## Which of the single layers meets a target ionisation energy

Calculations with PBEsol+D3(BJ) in GPAW 26.7.0 search 8 single layers for an ionisation energy of 5.736 eV, within 0.020 eV, one candidate at a time. The structures we use had previously been relaxed with a different method, PBE. Previous calculations fix the band gap of every candidate. The table below gathers these results.

```
candidate,band gap (eV)
Bi3Sb3Se5S4,0.56
LaBiSe2O,0.87
LaBiS2O,0.82
LaBiSeSO,0.84
BiSbS3,0.65
BiSbSeS2,0.57
Bi3Sb3Se8S,0.56
BiSbSe3,0.56
```

The search draws on a trend among single layers: in earlier results, those with a larger band gap mostly show a lower ionisation energy.

First in line is LaBiS2O, with a calculated ionisation energy of 5.319 eV. The result falls short of the target. We turn to a crystal with a smaller band gap, Bi3Sb3Se5S4 with 0.56 eV, and obtain 5.734 eV. This crystal fits the target of 5.736 eV, and the search concludes after two runs in total.